Calculations with PBEsol in VASP are used to identify the strain along [0001] under uniaxial stress that brings the density of Li2Ta3MnO8 (R3m) to 7.679 g/cm³, within 0.006 g/cm³. Only the settings 0, +1, +2 and +3 % are accessible to calculation.

At 0 %, the first run produces a value of 7.761 g/cm³. The result so far is too high. The relation that stretching a crystal usually lowers its density determines the side on which the search continues, and the calculation at +2 % yields 7.679 g/cm³. The result is therefore close enough to the target of 7.679 g/cm³, and the search ends after two runs.